The goal is a volume per atom of 25.0 Å³, within 0.9 Å³, among 14 crystals of three elements. We calculate candidates one by one with r2SCAN+SOC in the unnamed plane-wave code.

The following table gives the mean atomic mass, known in advance, for each candidate.

```
candidate         structure  mean atomic mass (u)
HfPbO3     cubic perovskite                 86.74
VAg3O4                I-42m                 54.82
ZnCd2Te3               P3m1                112.17
TaNbBi2                  Cm                172.95
HfSiO4                F-43m                 45.10
TaVGe                P4/nmm                101.51
HfTi4N4                I4/m                 47.33
TiV2Si6                C222                 35.36
BaPdAs                P-6m2                106.22
HfTi3N4                Pmmm                 47.26
Rh2WO6             P4_2/mnm                 53.96
Zr3HfO8              P4/mmm                 48.35
LiBiO2                 R-3m                 61.98
RbTlTe2            P6_3/mmc                136.26
```

The choice of candidates follows earlier results for crystals of three elements, in which those with a higher mean atomic mass mostly show a larger volume per atom.

1. First comes Zr3HfO8, with a result of 10.9 Å³.
2. The value falls short, and ZnCd2Te3 (mean atomic mass 112.17 u, which is higher) comes next, giving 33.0 Å³.
3. Fitting a straight line to the last two results gives about 89.07 u for the mean atomic mass. The closest candidate left is HfPbO3 (86.74 u), which yields 14.1 Å³.
4. A straight line through the last two results puts the target at a mean atomic mass of about 101.41 u. Of the crystals left, TaVGe comes nearest, with 101.51 u. It gives 15.2 Å³.
5. The result is too low. Next comes BaPdAs, whose mean atomic mass is higher at 106.22 u, and it yields 26.2 Å³.

This search finds no match. Going by the results and the rule that guides the search, the wanted mean atomic mass lies between 101.51 u and 106.22 u. None of the candidates we have not yet tried fall in that window. The best result remains BaPdAs's, at 26.2 Å³.